The density of Ga3InN4 (P3m1) should come to 6.2 g/cm³, within 0.1 g/cm³. The question is which share of In replaced by Al achieves this. Runs with PBEsol in VASP 6.6.1 are used to find out. Settings are fixed in advance. They are 0, 33.3, 66.7 and 100 %, and runs are possible at these only.

A first calculation at 100 % gives 5.4 g/cm³. Run one sat at the edge of the available settings. It came out too low. The remaining candidates all lie on one side. Next is 33.3 %. Its value is 6.1 g/cm³. That is close enough to 6.2 g/cm³. No further runs are needed.